Calculations with PBE+D3(BJ) in GPAW 26.7.0 determine the strain along [1-100] under uniaxial stress at which the mean nearest-neighbour distance of Ga2SeS (P-6m2) comes to 2.414 Å, within 0.001 Å. The available settings are limited to -2, -1, 0, +1 and +2 %.

Starting at 0 % gives a value of 2.416 Å. So far the value was too high. The next setting, -1 %, lies on the side indicated by the fact that stretching a crystal usually moves its atoms apart. Its result was 2.410 Å. Settings -1 % and 0 % are neighbours, and the target of 2.414 Å lies between their results. Neither result falls within the tolerance. The closest is 0 %, with 2.416 Å. A linear interpolation between the two reaches the target at about -0.3 %.